Target maximum atomic spin moment among crystals that contain platinum

We want to find, among 9 crystals that contain platinum, one with a maximum atomic spin moment of 3.77 μB, give or take 0.10 μB. Candidates are calculated one after another with WC in Quantum ESPRESSO 7.5. The mean nearest-neighbour distance of each candidate is already known from earlier calculations and is listed below.

```
candidate     structure  mean nearest-neighbour distance (Å)
Ni2Pt         CdI2 type                               2.4884
CoNiPtRu           Pmmm                               2.5655
NiPt             P4/mmm                               2.6111
FePt3        Cu3Au type                               2.7350
CoPt          CsCl type                               2.5762
CoPt               R-3m                               2.6269
MnPt          CsCl type                               2.6692
VPtSi      half-Heusler                               2.4977
NiPt               R-3m                               2.6073
```

Previous results for crystals that contain platinum point to a trend: a larger mean nearest-neighbour distance mostly comes with a larger maximum atomic spin moment. The search follows this trend. The search begins with Ni2Pt, giving 0.76 μB. Too low, then, so we look for a larger mean nearest-neighbour distance and pick MnPt (2.6692 Å). The result is 3.83 μB. That matches the target of 3.77 μB, and the search stops after two runs.